# Determination of the share of Si replaced by As at which Si2C (C2/m) attains a target distance to the site's neighbours

The aim was to find the share of Si replaced by As at which the distance to the site's neighbours of Si2C (C2/m) reached 2.131 Å within 0.008 Å. This was determined from PBE calculations in VASP 6.6.1. The grid of settings comprised 0, 4.17, 6.25 and 12.5 % only.

At 0 %, the initial calculation yielded 1.935 Å.

Since the result from the extreme setting used first was too low, all remaining candidates lay on one side of it. The run with 6.25 % followed and yielded 2.148 Å.

Since the results at 0 % and 6.25 % bracketed the target, 4.17 % was chosen next and gave 2.109 Å.

The settings 4.17 % and 6.25 % are neighbours, and the target of 2.131 Å lay between their results. Neither result fell within the tolerance, so the search ended without a match. The closest was 6.25 % at 2.148 Å. A linear estimate between the two put the target near 5.3 %.